### Finding the pressure that gives TaPb2BiO6 (P4/mmm) the wanted lattice parameter a

Question: which pressure brings the lattice parameter a of TaPb2BiO6 (P4/mmm) to 4.1505 Å, within 0.0050 Å? We use r2SCAN calculations in VASP to find out. Only the settings 0, 3, 6 and 9 GPa can be used for the runs.

We start at 6 GPa. The result is 4.1766 Å. So far the result is too high. We use a known fact here: pressure usually shortens the lattice parameters. This points to 9 GPa, which gives 4.1495 Å. This is within the tolerance, so the search ends.